The aim of this search is to identify, among 10 crystals of space group Pm, one whose bulk modulus equals 165 GPa to within 6 GPa. Each candidate was calculated individually with UPET at the PET-OMAD-S level. Each candidate's volume per atom is already known from earlier calculations, and the values are tabulated as follows.

\begin{tabular}{lr}
\hline
candidate & volume per atom (Å³) \\
\hline
Ag3AuHg4Te4I4 & 33.242 \\
HfTi2NbSi8 & 14.573 \\
Al3InSb2As2 & 27.105 \\
Ta2NbCN2 & 11.494 \\
Ge5Pb3 & 28.241 \\
Al2Ga6Sb2AsP5 & 22.388 \\
ZnCd3Se4 & 26.615 \\
WSiGe & 14.143 \\
PdPt3Si2Ge2 & 15.448 \\
HfSiGeN4 & 12.919 \\
\hline
\end{tabular}

The choice of the next candidate draws on earlier results for crystals of space group Pm, in which a larger volume per atom was mostly accompanied by a lower bulk modulus. For HfSiGeN4, taken first, the result is 184 GPa. Being above the target, this result points to a larger volume per atom. WSiGe, with 14.143 Å³, was therefore calculated next and gives 201 GPa. That WSiGe lies further from the target than expected shows that the volume per atom is not all that matters. As the result exceeds the target, we turned to PdPt3Si2Ge2, whose volume per atom is larger (15.448 Å³). The calculated value is 166 GPa. This crystal is therefore the one sought, and the search ends here.